The question here is which biaxial strain in the (001) plane gives Ni2TeCS2 (P2_1) an in-plane stress of 0.665 GPa, within 0.200 GPa. We calculate the in-plane stress with PET-OMat-S, using UPET 0.3.1. Our runs are limited to the settings -1, -0.5, +0.5 and +1 %.

We start at −1 % and obtain −1.602 GPa.

The current value is too low, and more stretching needs more tensile stress. The next setting is therefore +0.5 %. It returns 0.786 GPa.

This lies within the tolerance of the target, so the search ends after two runs.

Interpolation between the runs places the exact value of 0.665 GPa at about +0.424 %.